# Screening of films with (0001) faces for a given surface energy

Among 16 films with (0001) faces, we seek one with a surface energy of 1.197 J/m² within 0.080 J/m². The calculations use rigid-ion Morse as implemented in LAMMPS 22 Jul 2025, one candidate at a time.

Earlier calculations give the mean nearest-neighbour distance of each candidate, as listed below.

| candidate | crystal structure | film | mean nearest-neighbour distance (Å) |
|---|---|---|---|
| MgGeO3(0001) | R-3 | 18.3 Å | 1.8809 |
| Sc2O3(0001) | R-3c | 4.8 Å | 1.9878 |
| Li2MnO2(0001) | P-3m1 | 10.5 Å | 2.0312 |
| Al2O3(0001) | R-3c | 4.4 Å | 1.6910 |
| TiCoO3(0001) | R-3 | 9.3 Å | 1.9319 |
| TiZnO3(0001) | R-3 | 14.1 Å | 1.9241 |
| ZnSnO3(0001) | R-3 | 4.8 Å | 1.9527 |
| Gd2O3(0001) | P-3m1 | 6.0 Å | 2.3185 |
| CaSnO3(0001) | R-3 | 20.3 Å | 2.0837 |
| MgSnO3(0001) | R-3 | 13.9 Å | 2.0091 |
| MgTiO3(0001) | R-3 | 13.9 Å | 1.9307 |
| MgSiO3(0001) | R-3 | 18.3 Å | 1.7733 |
| SiO2(0001) | P3_221 | 12.7 Å | 1.5594 |
| TiNiO3(0001) | R-3 | 4.6 Å | 1.7794 |
| Ti3Zn2O8(0001) | R-3m | 9.4 Å | 1.9500 |
| MgO(0001) | P6_3/mmc | 12.7 Å | 2.0246 |

In earlier results for films with (0001) faces, a larger mean nearest-neighbour distance usually accompanies a lower surface energy. Candidates are chosen with this in mind.

The search begins with MgTiO3(0001). Its surface energy is 1.093 J/m².

The result is too low. We therefore pick a crystal with a smaller mean nearest-neighbour distance: TiZnO3(0001), at 1.9241 Å. It gives 0.976 J/m².

TiZnO3(0001) departs from the expected trend. Its result lies further from the target. Other factors besides the mean nearest-neighbour distance must matter. Since the value is below the target, we try MgGeO3(0001), with a smaller mean nearest-neighbour distance of 1.8809 Å. This gives 1.222 J/m².

The target, 1.197 J/m², is thus met by this crystal. In total the search took three runs.